Determination of the strain along [0001] under uniaxial stress that gives W2MoSe2S4 (P3m1) a prescribed density

For W2MoSe2S4 (P3m1), the strain along [0001] under uniaxial stress is sought at which the density equals 7.49 g/cm³, within 0.01 g/cm³. Calculations with PET-OMat-S+D3(BJ), carried out in UPET 0.3.1, provide the answer. The available settings are restricted to -2, -1, 0, +1 and +2 %, and no intermediate values can be computed.

At 0 %, the starting point, the result is 7.56 g/cm³. The next run uses +2 % and gives 7.42 g/cm³. This setting was chosen because the value so far was too high, and stretching a crystal usually lowers its density. A linear estimate from the last two results places the target near +1.0 %. The run is therefore made at +1 %, the closest setting available, and yields 7.48 g/cm³. The result is thus close enough to the target, and the search is complete after three runs.